Among 9 antimony vacancies in crystals that contain phosphorus, one with a defect formation energy of 2.202 eV is sought. The tolerance is 0.050 eV. Calculations run one by one with SevenNet 0.13.0 and SevenNet-0.

The outward shift of the neighbours of every candidate is known from earlier calculations. It is listed below.

| candidate | crystal structure | defect | mean outward shift of neighbours (Å) |
|---|---|---|---|
| In4SbAs2P | Pmm2 | Sb vacancy, cell of 31 atoms | -0.47 |
| Al6Sb2As3P | Pmm2 | Sb vacancy (site 1 of 2), cell of 23 atoms | -0.59 |
| Al4Sb2AsP | R3m | Sb vacancy (site 1 of 2), cell of 31 atoms | -0.43 |
| In6Sb2AsP3 | P3m1 | Sb vacancy (site 2 of 2), cell of 35 atoms | -0.46 |
| Al2In4Sb3P3 | P3m1 | Sb vacancy (next to 3 Al and 1 In), cell of 35 atoms | -0.55 |
| Ga2SbP | P-4m2 | Sb vacancy, cell of 31 atoms | -0.43 |
| AlGa2Sb2P | P3m1 | Sb vacancy (next to 3 Al and 1 Ga), cell of 23 atoms | -0.50 |
| In5Sb2AsP2 | R3m | Sb vacancy (site 1 of 2), cell of 29 atoms | -0.46 |
| Al2SbP | P-4m2 | Sb vacancy, cell of 31 atoms | -0.46 |

Earlier results for antimony vacancies in crystals that contain phosphorus show a trend. Those with a larger outward shift of the neighbours mostly have a lower defect formation energy. This guides the choice of candidate.

The search starts with the Sb vacancy in In6Sb2AsP3. The result is 1.168 eV.

The result falls short. Next comes the Sb vacancy in Al2In4Sb3P3, with a smaller outward shift of the neighbours of -0.55 Å. The calculation gives 2.338 eV.

The target is lower. Hence the Sb vacancy in AlGa2Sb2P is tried, whose outward shift of the neighbours is larger at -0.50 Å. Its value is 2.192 eV.

This is the crystal sought. The search stops after three runs.